We want the biaxial strain in the (001) plane at which Hf5NbC6 (C2/m) has a density of 11.82 g/cm³, with a tolerance of 0.03 g/cm³. Each run is a PET-OMAD-S calculation in UPET 0.3.1. The available settings are -1.2, 0, +1.2 and +2.4 %. Values between them cannot be run.

We start at 0 %. The result is 12.20 g/cm³.

The next run uses +1.2 % and gives 12.01 g/cm³. This choice follows from two facts: the value so far is too high, and stretching a crystal usually lowers its density.

The linear estimate from the last two runs is about +2.4 %. At +2.4 %, the nearest available setting, the result is 11.82 g/cm³.

The result meets the target of 11.82 g/cm³ within the tolerance. The search stops here.

The table below lists all runs described above, in the order in which they were made.

```
strain (%)  density (g/cm³)
0                     12.20
1.2                   12.01
2.4                   11.82
```